**The hunt through crystals that contain indium for a given minimum direct gap**

To find which of 10 crystals that contain indium reaches a minimum direct gap of 2.130 eV, to within 0.200 eV, the candidates go through PBE0 calculations in the unnamed plane-wave code one at a time. Before these calculations, the crystal structures were relaxed with PBE.

We already have the mean atomic mass of each crystal, as listed here.

```json
[
  {"candidate": "YAlIn2N4", "structure": "Cm", "mean atomic mass (u)": 50.19},
  {"candidate": "GaInN2", "structure": "R-3m", "mean atomic mass (u)": 53.14},
  {"candidate": "AlInO3", "structure": "R32", "mean atomic mass (u)": 37.96},
  {"candidate": "Al3In2BN6", "structure": "Cm", "mean atomic mass (u)": 33.79},
  {"candidate": "Sc4AlInN6", "structure": "C2/m", "mean atomic mass (u)": 33.81},
  {"candidate": "Y2ScInN4", "structure": "I4/mmm", "mean atomic mass (u)": 49.20},
  {"candidate": "InAs", "structure": "zinc blende", "mean atomic mass (u)": 94.87},
  {"candidate": "Al4In3Sb4As3", "structure": "R3m", "mean atomic mass (u)": 83.16},
  {"candidate": "GaInCu2O4", "structure": "P-6m2", "mean atomic mass (u)": 46.95},
  {"candidate": "MgAlInO4", "structure": "R3m", "mean atomic mass (u)": 32.87}
]
```

Within crystals that contain indium, earlier results link a higher mean atomic mass to a smaller minimum direct gap in most cases. That link steers the choice. The search starts with InAs, whose minimum direct gap turns out to be 0.714 eV. The result is too low. Aiming higher, we pick a candidate with a lower mean atomic mass, namely Al4In3Sb4As3 with 83.16 u, and obtain 0.681 eV. Against the rule of thumb, Al4In3Sb4As3 takes us further from the target. The mean atomic mass is evidently not the only thing that counts, and the search continues. Since the result is too low, the search turns to GaInN2, whose mean atomic mass is lower at 53.14 u. Its result is 2.322 eV. That is close enough to the target to end the search, after three runs, with this crystal.